## Tuning the bulk modulus of PtS (P4_2/mmc) by share of Pt replaced by Pd

At which share of Pt replaced by Pd does the bulk modulus of PtS (P4_2/mmc) come to 99.3 GPa, within 0.9 GPa? We answer this with calculations using PET-OMat-S in UPET. Runs are possible only at 0, 25, 50, 75 and 100 %, and the search therefore stays within this set.

We begin with a run at 100 %. It gives 95.2 GPa. With the first setting at the edge of the range and its value too low, the search has only one direction to go. It proceeds to 50 %, which gives 102.2 GPa. From a linear estimate through the last two points, the target lies at about 71 %. At the nearest setting, 75 %, we find 98.9 GPa. The value falls within the tolerance. We stop the search.